The lattice parameter c of Pr2CuO4 (I4/mmm) is to be brought to 11.815 Å, within 0.020 Å, by choosing the pressure. Each run is a PBE calculation in VASP 6.6.1. Restrict the search to 0, 2.5, 5, 7.5 and 10 GPa, since these are the only settings at which runs can be carried out.

At 0 GPa the result is 11.921 Å. At present the value is too high. It is known that pressure usually shortens the lattice parameters, so the search moves to 5 GPa. This gives 11.735 Å. A linear estimate from the last two runs puts the target near 2.8 GPa. We take the closest setting, 2.5 GPa, and obtain 11.825 Å. That lies within the tolerance, and the search is complete after three runs.